### Searching crystals of 5 elements for a specified band gap

The aim is to identify, among 11 crystals of 5 elements, a crystal whose band gap is 1.7 eV within 0.2 eV. Candidates are calculated sequentially with r2SCAN, using VASP 6.6.1. The calculations used structures previously relaxed with PBE. The table below gives the known mean atomic mass of every candidate.

| candidate | structure | mean atomic mass (u) |
|---|---|---|
| CaZrNbPbO6 | F-43m | 52.7 |
| ScGaSb2Te5Se | Pm | 107.5 |
| KNaLa2Sn4O12 | Pmm2 | 50.3 |
| Al2In2Sb2AsP | Pmm2 | 79.1 |
| Cr2PbAs2H2O10 | C2/m | 36.6 |
| ZrHfSiGeO8 | I-4 | 41.5 |
| NaLiTaNbO6 | R3 | 40.0 |
| CsRbSnI4Br2 | Cm | 111.6 |
| BaCaYSbO6 | F-43m | 48.4 |
| TaFeGePbO6 | F-43m | 61.3 |
| Ag2As2Te2SeS3 | Cm | 79.6 |

Earlier results show that for crystals of 5 elements the band gap is mostly smaller when the mean atomic mass is higher. The choice of candidates follows this trend. CsRbSnI4Br2 is calculated first. Its band gap is 0.9 eV. This is below the target, so a crystal with a lower mean atomic mass is taken next: ScGaSb2Te5Se, with a mean atomic mass of 107.5 u. It gives 0.8 eV. Contrary to expectation from the mean atomic mass, the result for ScGaSb2Te5Se is further from the target. The search proceeds with the remaining candidates. Since the value falls short of the target, the search moves to a lower mean atomic mass and takes Ag2As2Te2SeS3 (79.6 u). Its result is 0.0 eV. The value for Ag2As2Te2SeS3 runs counter to the rule of thumb and moves away from the target. Factors other than the mean atomic mass evidently contribute, and further candidates are examined. With the value too low, the next choice is KNaLa2Sn4O12, whose mean atomic mass of 50.3 u is lower. The calculation gives 1.8 eV. The result agrees with the target of 1.7 eV within the tolerance, and this crystal is therefore the one that was sought.